The aim here is to find the pressure at which Sn2SeS3 (Cm) attains a mean nearest-neighbour distance of 2.5769 Å, to within 0.0020 Å. The answer comes from calculations with r2SCAN+rVV10, run in VASP 6.6.1. Calculations are available only at the following settings: 0, 1.5, 3 and 6 GPa.

At 0 GPa, the starting point, the calculation returns 2.5933 Å. It is well established that pressure usually brings the atoms closer together. As the current result was too high, the setting 3 GPa was the sensible next choice, and it returned 2.5758 Å.

The result falls within the tolerance, which concludes the search. An interpolation between the calculated points places the exact value of 2.5769 Å near 2.81 GPa.